The volume per atom of crystals that contain barium and a search for a set value

The task is to find, among 9 crystals that contain barium, a crystal whose volume per atom is 10.943 Å³ within 0.300 Å³. Each candidate is calculated in turn with LDA, using GPAW. The table below lists the mean atomic mass of every candidate, known beforehand.

| candidate | structure | mean atomic mass (u) |
|---|---|---|
| BaMg2Sb2 | P-3m1 | 85.9 |
| BaCu2S2 | I4/mmm | 65.7 |
| BaZnFeH6 | F-43m | 29.4 |
| BaCaHf2O6 | P4/mmm | 63.0 |
| BaMgFeH6 | F-43m | 24.8 |
| BaMn2P2 | P-3m1 | 61.8 |
| BaCaFeH6 | F-43m | 26.6 |
| BaSrFeH6 | F-43m | 31.9 |
| BaTiO3 | Amm2 | 46.6 |

For crystals that contain barium, earlier results link mean atomic mass and volume per atom: where the mean atomic mass is higher, the volume per atom is mostly larger. This trend guides the choice.

First comes BaMg2Sb2, whose volume per atom is 30.558 Å³. This is too high, so the next candidate has a lower mean atomic mass: BaMgFeH6, at 24.8 u. It gives 10.191 Å³. Linear estimate for the mean atomic mass: about 27.1 u. The nearest remaining candidate, BaCaFeH6 at 26.6 u, gives 11.058 Å³. That meets the tolerance. The search ends here after three runs.